Finding the share of O replaced by S that gives Na2O (antifluorite) a target lattice parameter a

This search aims to find the share of O replaced by S at which Na2O (antifluorite) attains a lattice parameter a of 5.4903 Å, to within 0.0500 Å, using r2SCAN+rVV10 calculations in VASP 6.6.1. Runs were possible at 0, 25, 75 and 100 % and at no other settings, which limits the question to these points.

The first run, at 100 %, gives 6.4923 Å.

With the first run at a limit of the range and its value too high, the search could move in one direction only. It turned next to 25 %, and the result was 5.7501 Å.

Since the last change was in the right direction but too small, we go further to 0 % and obtain 5.4699 Å.

This meets the target of 5.4903 Å within the tolerance, and the search stops.

An interpolation between the runs places an exact value of 5.4903 Å at roughly 1.8 %.